Among 10 films that contain indium, we look for one whose surface energy equals 1.1 J/m² to within 0.1 J/m². The surface energy is calculated with PBEsol in Quantum ESPRESSO, one candidate after another. The following table summarises the mean nearest-neighbour distance for all candidates, as obtained in earlier calculations.

```
candidate       crystal structure    film  mean nearest-neighbour distance (Å)
In2AsP(11-20)                R-3m   7.8 Å                                2.641
In2AsN(11-20)                P3m1   5.8 Å                                2.237
Mg4InSb(11-20)               R-3m   7.1 Å                                2.884
InCuO2(11-20)            P6_3/mmc   6.6 Å                                1.889
GaIn2N3(11-20)               P3m1   5.1 Å                                1.980
InAuTe2(11-20)                R3m   9.1 Å                                2.717
InAg(11-20)               WC type   6.3 Å                                2.773
Sc2InN3(100)                 C2/m  13.6 Å                                2.219
GaIn3P4(11-20)                R3m  10.2 Å                                2.456
In2SbP(11-20)                P3m1   4.4 Å                                2.560
```

Earlier results for films that contain indium show that those with a larger mean nearest-neighbour distance mostly have a lower surface energy, and this guides our choice among the candidates. We start with GaIn2N3(11-20), whose surface energy comes out as 1.5 J/m². This is too high, so a crystal with a larger mean nearest-neighbour distance is chosen next: GaIn3P4(11-20), with a mean nearest-neighbour distance of 2.456 Å. It gives 0.7 J/m². The straight line through the two most recent results reaches the target at a mean nearest-neighbour distance of about 2.218 Å. Choosing the nearest remaining crystal, Sc2InN3(100) with 2.219 Å, we find 1.1 J/m². With this result inside the tolerance, we have found the crystal we were looking for.